## Which biaxial strain in the (001) plane brings the mean nearest-neighbour distance of Co2Ni3Si10 (I4/mmm) to its target value

The question for this part of the work was at what biaxial strain in the (001) plane the mean nearest-neighbour distance of Co2Ni3Si10 (I4/mmm) comes to 2.285 Å, within 0.001 Å. We answered it with PBEsol calculations in VASP. The set of settings we were able to run comprises -2.25, -1.5, -0.75 and 0 % and nothing else.

We began at 0 % and obtained 2.300 Å. Since stretching a crystal usually moves its atoms apart, and the value found so far was too high, the search shifted to −1.5 %, where the result was 2.290 Å. The last two runs, joined by a straight line, point to about −2.25 %. At −2.25 %, the nearest setting we could use, the calculation gave 2.285 Å. The result matches the target of 2.285 Å within the tolerance, and with three runs made the search was finished.